I searched 15 crystals of space group C2/m for a density of 10.4 g/cm³, allowing 0.3 g/cm³. The calculations were made with SevenNet-l3i5 in SevenNet, one candidate after another. Below is the mean atomic mass of every candidate, which did not need to be calculated:

```
candidate   mean atomic mass (u)
Hf2SiGeO8                   48.8
W3Si4Ge2                    89.9
Sn2Te5                     125.1
Sr2MgB2S6                   37.6
Ni2Cu3                      61.6
Mg2Si2GeO8                  23.5
W2MoSi6                     70.2
La2ScInO6                   53.4
Sc5In2N7                    39.5
Mg2ZnCdO4                   36.3
Sc5Ga2N7                    33.0
TiTa2CrW2                  138.2
Sc4In3N7                    44.5
Sc5Al2N7                    26.9
TiNb2N3                     45.9
```

In earlier results for crystals of space group C2/m, the mean atomic masses and densities mostly rise together, a higher mean atomic mass going with a higher density. I used this when choosing among the candidates.

I began with Ni2Cu3, whose density came out as 9.0 g/cm³. This value is too low. A higher mean atomic mass was called for, so I chose W2MoSi6, at 70.2 u, which gave 8.5 g/cm³. The result for W2MoSi6 moved away from the target, against the rule of thumb, so the mean atomic mass is evidently not all that counts. I continued the search nonetheless. As the value was too low, I moved to W3Si4Ge2, whose mean atomic mass of 89.9 u is higher. It gave 10.5 g/cm³. This is the crystal I was looking for, so the search ends here.